We screen 13 crystals of space group I-4 for a formation energy of -3.51 eV/atom, with a tolerance of 0.03 eV/atom. Each calculation uses PBEsol in VASP and treats a single candidate. Earlier calculations give the volume per atom of each candidate, as listed below.

| candidate | volume per atom (Å³) |
|---|---|
| CaMgTe2Se8 | 25.656 |
| InCu2BS4 | 17.082 |
| MgSi2GeAs4 | 23.084 |
| Be2SiSnSb4 | 25.936 |
| BPS4 | 18.503 |
| Al4GaAs4P | 22.360 |
| InAu2BSe4 | 22.617 |
| Al2InAgTe4 | 29.398 |
| LiSiBS4 | 17.978 |
| In2HgSe4 | 28.270 |
| LaYScAlO6 | 11.456 |
| NbAsS4 | 25.510 |
| GaCuHg2Te4 | 30.408 |

Previous results on crystals of space group I-4 indicate that the formation energy is mostly higher where the volume per atom is larger. The search relies on this trend.

The first candidate is Al2InAgTe4. Its formation energy comes out as -0.20 eV/atom. Since the value is above the target, we try LaYScAlO6, with a smaller volume per atom of 11.456 Å³. This gives -3.49 eV/atom. The search is complete after two runs, as this crystal meets the target within the tolerance.